# Search of crystals that contain oxygen for a wanted density of states near the Fermi level

To find a crystal among 9 crystals that contain oxygen with a density of states near the Fermi level of 0.338 states/eV per atom (within 0.008 states/eV per atom), I calculated candidates one at a time using LDA in GPAW 26.7.0.

The table below lists the volume per atom of each candidate, as known from earlier calculations.

```json
[
  {"candidate": "Sr2FeCoO6", "structure": "Fm-3m", "volume per atom (Å³)": 10.438},
  {"candidate": "VMnO4", "structure": "Cmmm", "volume per atom (Å³)": 9.035},
  {"candidate": "Mg2CuO3", "structure": "P-3m1", "volume per atom (Å³)": 9.026},
  {"candidate": "SrWSeO2", "structure": "P4/mmm", "volume per atom (Å³)": 16.038},
  {"candidate": "WClO2", "structure": "P4/mmm", "volume per atom (Å³)": 16.727},
  {"candidate": "NbO2", "structure": "rutile", "volume per atom (Å³)": 11.275},
  {"candidate": "BaNbSO2", "structure": "P4/mmm", "volume per atom (Å³)": 16.142},
  {"candidate": "Ca2FeCoO6", "structure": "Fm-3m", "volume per atom (Å³)": 9.882},
  {"candidate": "CuPbO2", "structure": "P4/mmm", "volume per atom (Å³)": 12.968}
]
```

For crystals that contain oxygen, earlier results suggest that a larger volume per atom usually comes with a lower density of states near the Fermi level, so the choice follows that trend.

A first run on Mg2CuO3 yields 0.652 states/eV per atom.

With the last result too high, WClO2 follows (volume per atom 16.727 Å³, which is larger), and it gives 0.332 states/eV per atom.

Close enough: this is the crystal that was wanted.